## Which biaxial strain in the (001) plane gives In4SbPN2 (Cm) the mean nearest-neighbour distance we want

Take In4SbPN2 (Cm). Which biaxial strain in the (001) plane gives it a mean nearest-neighbour distance of 2.298 Å, to within 0.002 Å? We'll find out by running r2SCAN in the unnamed plane-wave code. The choices are -1, 0, +1 and +2 %. Those are the only settings we can run.

The first run is at 0 %, and it gives 2.301 Å. Our value is too high. Because stretching a crystal usually moves its atoms apart, the next step is -1 %. It gives 2.293 Å. We cannot meet the target of 2.298 Å with any setting. The two neighbours -1 % and 0 % bracket it. Each one misses. The closer one is 0 %, at 2.301 Å. Straight-line interpolation gives about -0.4 %.